Screening zirconium vacancies for defect formation energy

To find which of 12 zirconium vacancies has a defect formation energy of 16.635 eV within 0.600 eV, candidates are calculated singly with PBE in VASP. Below is the outward shift of the neighbours of each candidate, taken from earlier calculations.

\begin{tabular}{lrrr}
\hline
candidate & crystal structure & defect & mean outward shift of neighbours (Å) \\
\hline
Ba2ZrSnO6 & Fm-3m & Zr vacancy, cell of 39 atoms & 0.10 \\
Zr4Al3 & P6/mmm & Zr vacancy (8-fold site), cell of 27 atoms & -0.08 \\
Zr3AlN & Cmcm & Zr vacancy (15-fold site), cell of 29 atoms & 0.14 \\
Zr4AlGaC2 & P-6m2 & Zr vacancy (site 2 of 2), cell of 31 atoms & 0.14 \\
Zr2HfTiO8 & P-42m & Zr vacancy, cell of 23 atoms & 0.22 \\
ZrAs2 & Pnma & Zr vacancy, cell of 23 atoms & -0.01 \\
ZrZn2 & cubic Laves & Zr vacancy, cell of 23 atoms & -0.02 \\
Zr5Bi3As & P6\_3/mcm & Zr vacancy (8-fold site), cell of 35 atoms & -0.09 \\
BaZrO3 & I4/mcm & Zr vacancy, cell of 29 atoms & 0.10 \\
ZrN & I4/mmm & Zr vacancy, −3\% biaxial strain in the (001) plane, cell of 31 atoms & 0.04 \\
ZrTiO4 & I-4m2 & Zr vacancy, +1.6\% biaxial strain in the (001) plane, cell of 29 atoms & 0.17 \\
ZrHf2CN2 & I4/mmm & Zr vacancy, cell of 29 atoms & 0.06 \\
\hline
\end{tabular}

Earlier data on zirconium vacancies show that the defect formation energy is mostly higher where the outward shift of the neighbours is larger. This holds for zirconium vacancies and directs the search. The Zr vacancy in Zr4AlGaC2 comes first and gives a defect formation energy of 5.526 eV. Since the value is below the target, the Zr vacancy in Zr2HfTiO8 is chosen for its larger outward shift of the neighbours of 0.22 Å. Its result is 16.315 eV. This is the crystal that was looked for, and the search ends.